This section determines which strain along [100] under uniaxial stress brings the volume per atom of YAlGa2N4 (Pm) to 13.00 Å³ within 0.01 Å³, using PET-OMat-S in UPET 0.3.1. Calculations are available only at -1.6, -0.8, 0, +0.8 and +1.6 %.

A first calculation at 0 % yields 12.95 Å³. So far the value is too low. It is known that stretching a crystal usually gives it more volume. The next run accordingly used +1.6 % and obtained 13.04 Å³.

A straight line through the previous two results crosses the target at about +0.89 %. Taking the nearest available setting, +0.8 %, yields 13.00 Å³. With this result inside the tolerance, the search is complete.